# Locating a target volume per atom for Hf3Ge2 (P4/mbm) by scanning the strain along [110] under uniaxial stress

We determine the strain along [110] under uniaxial stress at which the volume per atom of Hf3Ge2 (P4/mbm) reaches 18.94 Å³ within 0.02 Å³, using r2SCAN calculations in the unnamed code. Within this study, simulations are restricted to 0, +1.2, +2.4 and +3.6 %.

At 0 %, the initial calculation yields 18.74 Å³. Physical reasoning sets the next step: stretching a crystal usually gives it more volume. As the value is too low, the search continues at +2.4 % and obtains 18.94 Å³. Since this matches the target of 18.94 Å³ within the tolerance, no further runs are needed.